### Matching the minimum direct gap to a target across crystals of 5 elements

Among 10 crystals of 5 elements, which reaches a minimum direct gap of 5.82 eV to within 0.20 eV? GPAW calculations with HSE06@PBE, one candidate at a time, will tell. Relaxation of the structures had been done earlier, with PBE. For all candidates, the mean atomic mass is known in advance:

| candidate | mean atomic mass (u) |
|---|---|
| Li2Pd4BiAsO8 (P4mm) | 53.2 |
| CsBe2BO3F2 (R32) | 27.5 |
| AlInHgTe2Se2 (C2) | 107.9 |
| AlGa3In4As2P6 (Pm) | 64.4 |
| KSrCO3F (P-6m2) | 29.4 |
| BaCaLaAsO6 (F-43m) | 48.7 |
| ZrHf2Si4SnO16 (Immm) | 39.0 |
| KBe2BCl2O3 (R32) | 20.8 |
| Mg4Hf2SiSnN8 (P1) | 44.6 |
| KSrHfBiO6 (F-43m) | 61.0 |

The mean atomic mass serves as a guide here, since earlier results for crystals of 5 elements show that a higher mean atomic mass mostly comes with a smaller minimum direct gap.

The first candidate is Li2Pd4BiAsO8, with a minimum direct gap of 2.07 eV. Too low, so next comes a crystal with a lower mean atomic mass: KBe2BCl2O3, at 20.8 u. It gives 7.08 eV. A straight line through the last two results puts the target at a mean atomic mass of about 28.9 u. Nearest among the rest is KSrCO3F (29.4 u), which gives 5.85 eV. This is the crystal that was looked for. Total: three runs.